# Search among crystals of space group R-3 for a wanted static permittivity

Aim: among 13 crystals of space group R-3, find one with a static permittivity of 75.12, within 3.00. Candidates are calculated one by one with LDA in VASP 6.6.1.

Earlier calculations give the following minimum direct gap for the candidates.

\begin{tabular}{lr}
\hline
candidate & minimum direct gap (eV) \\
\hline
La2LuAlO6 & 4.193 \\
YAlO3 & 4.742 \\
CsAsF6 & 5.629 \\
Li2ZrMoO6 & 2.372 \\
La2ScAlO6 & 4.423 \\
ScAlO3 & 4.540 \\
MgSiO3 & 6.566 \\
Li2HfMoO6 & 2.433 \\
MgTiO3 & 3.613 \\
La2AlGaO6 & 4.303 \\
MgSnO3 & 3.095 \\
Li2MoSnO6 & 2.767 \\
La2YAlO6 & 4.318 \\
\hline
\end{tabular}

Earlier results for crystals of space group R-3 show that a larger minimum direct gap mostly goes with a lower static permittivity. This guides the choice of the next candidate.

1. First run on La2YAlO6: 28.31.
2. A smaller minimum direct gap should raise the result. Candidate Li2MoSnO6 (2.767 eV) gives 27.93.
3. Against the rule of thumb, Li2MoSnO6 lands further from the target. The minimum direct gap alone does not decide the result. Since the value is below the target, Li2ZrMoO6 follows, with its smaller minimum direct gap of 2.372 eV. It gives 131.63.
4. Linear estimate from the last two results: minimum direct gap about 2.587 eV. Closest remaining candidate Li2HfMoO6 (2.433 eV) gives 73.79.

That matches the target within tolerance. The search ends with this crystal.